Which of 9 crystals of space group C2/m has an effective electron mass of 0.17 mₑ, within 0.01 mₑ? To answer this, we calculate the effective electron mass of one candidate after another with LDA in CP2K 2026.2.

The band gap of each candidate is known from earlier calculations and is listed in the following table.

```
candidate	band gap (eV)
Cd3SiGe2N6	0.8
Ga4GeO8	2.3
Sc6AlInN8	0.4
Al4GeO8	4.1
Sc2Al2InN5	1.1
La2AlGaO6	3.8
Ga2Se5	0.9
V2ZnO6	2.0
In4GeO8	1.0
```

Since earlier results for crystals of space group C2/m show that a larger band gap mostly accompanies a larger effective electron mass, we let the band gap guide the choice.

For La2AlGaO6, the first candidate, the effective electron mass is found to be 0.54 mₑ. Too high a value calls for a smaller band gap. The next candidate is Ga4GeO8, at 2.3 eV, and it yields 0.26 mₑ. A straight line through the last two results puts the target at a band gap of about 1.8 eV. Of the remaining candidates, V2ZnO6 comes nearest (2.0 eV), and it gives 2.28 mₑ. The result for V2ZnO6 has moved away from the target, contrary to the rule of thumb. Evidently the band gap is not all that determines the outcome. The search continues. Since the value is too high, the next candidate should have a smaller band gap. We choose Cd3SiGe2N6 (0.8 eV), which gives 0.16 mₑ. This meets the requirement, and the search is complete after four runs.